Among 9 films with (110) faces, an electron affinity of 4.01 eV, within 0.09 eV, is sought. Each candidate is calculated in turn with HSE06+D3(BJ) in VASP. Geometries come from a prior relaxation with r2SCAN.

Earlier calculations provide the band gap listed below for each candidate.

| candidate | crystal structure | film | band gap (eV) |
|---|---|---|---|
| CdO(110) | zinc blende | 9.0 Å | 1.603 |
| CdGeAs2(110) | I-42d | 6.3 Å | 1.045 |
| LiGe2N3(110) | Cmc2_1 | 9.6 Å | 3.787 |
| CdSnAs2(110) | I-42d | 4.3 Å | 1.694 |
| InAs(110) | zinc blende | 12.9 Å | 1.201 |
| BeSnAs2(110) | I-42d | 15.8 Å | 0.960 |
| RbKIBr(110) | P4/mmm | 10.4 Å | 5.066 |
| MgO(110) | zinc blende | 21.2 Å | 4.513 |
| Ca2AuN(110) | Cmcm | 10.3 Å | 0.256 |

For films with (110) faces, earlier results link a larger band gap to a smaller electron affinity in most cases. The choice follows this rule. CdGeAs2(110) is calculated first and gives 4.50 eV. Too high. Next is a crystal with a larger band gap: CdSnAs2(110), at 1.694 eV. It gives 3.97 eV. This meets the target within the tolerance, so the search ends here with this crystal.